Using PBE in VASP, we calculate the band gap of 15 crystals that contain calcium one at a time until we find one at 3.27 eV, within 0.20 eV.

We start from the formation energy of each candidate, which earlier calculations provide:

```
candidate    structure  formation energy (eV/atom)
Ca3MgO4          Pm-3m                     -2.8215
Ca2TiPbO6       P4/mmm                     -2.2301
CaSnO3             R-3                     -2.2658
SrCaHfBiO6       F-43m                     -2.4137
Ca2HfSnO6         I4/m                     -2.7818
Ca2ZnCdO4           Pm                     -2.0137
Ba7CaPb8O24      Pm-3m                     -1.6363
Ca3Si5Ge            R3                     -0.3743
SrCaTiFeO6       F-43m                     -2.5345
BaCaCu2Se4      P4/mmm                     -0.9536
CaCO3             R-3c                     -2.3080
CaMg2Sb2         P-3m1                     -0.7166
Ba2CaZr3O9        Amm2                     -3.2513
CaLiAlSb2         Pmmm                     -0.1116
SrCaSnPbO6          Cm                     -1.9599
```

A useful guide comes from earlier results for crystals that contain calcium: where the formation energy is higher, the band gap is mostly smaller.

1. For the first candidate, SrCaHfBiO6, the result is 0.00 eV.
2. Since the value is too low, we picked Ba2CaZr3O9, which has a lower formation energy of -3.2513 eV/atom. The result is 3.29 eV.

This is within the tolerance, so this crystal is the one sought.